Target: a band gap of 0.454 eV, within 0.070 eV. Candidates: 8 crystals that contain tellurium. Method: TASK in GPAW 26.7.0, one crystal per run. Before these calculations, all structures had been relaxed with r2SCAN.

We already have the mean atomic mass for all candidates, as listed here.

```
candidate	structure	mean atomic mass (u)
Ag2Te	Cmcm	114.4
ZnTe	wurtzite	96.5
Be4Te3Se	P-4m2	62.2
Cd4Te3Se	Amm2	113.9
Zn2BeTeSe2	P3m1	70.9
MnCdTe2	Cm	105.6
GeBi2Te2Se2	Imm2	129.1
Zn6Te3Se2S	P3m1	80.4
```

In earlier results for crystals that contain tellurium, candidates with a higher mean atomic mass mostly showed a smaller band gap. That trend guides the selection here.

First up is ZnTe, with a calculated band gap of 2.650 eV. Since the value is too high, the next choice is GeBi2Te2Se2, whose mean atomic mass of 129.1 u is higher. It yields 0.421 eV. This is close enough to the target, and the search among the candidates ends here after two runs.